Searching crystals that contain sodium for a target band gap

This search asks which of 11 crystals that contain sodium has a band gap of 1.46 eV, within 0.09 eV. We calculate the band gap with PBEsol in GPAW 26.7.0, one candidate at a time. We take the crystal structures from relaxations carried out with r2SCAN.

Below, we list the mean atomic mass that is already known for each candidate.

```
candidate           structure  mean atomic mass (u)
K5NaS3                  P-62m                    35
KNaH2Se2                   Pm                    37
NaInSe2                  R-3m                    74
NaAg3Ge2S6                 P1                    57
NaCu4Se3S                P3m1                    61
NaNO2                    Imm2                    17
K2Na2H4SeS3                Cm                    25
NaAgSe                 P4/nmm                    70
NaSnP                  P6_3mc                    58
NaLaHfTiO6              F-43m                    48
NaPbI3       cubic perovskite                   122
```

The search draws on a trend from earlier results: crystals that contain sodium with a higher mean atomic mass mostly have a smaller band gap. First, we calculate NaCu4Se3S and obtain 0.00 eV. That is too low, so the next candidate has a lower mean atomic mass: NaNO2, at 17 u. It gives 2.36 eV. The last two results, joined by a straight line, point to a mean atomic mass of about 34 u. Of the candidates left, K5NaS3 lies closest with 35 u. It gives 1.40 eV. The result falls within the tolerance of the target, so this crystal is the one sought, found after three runs.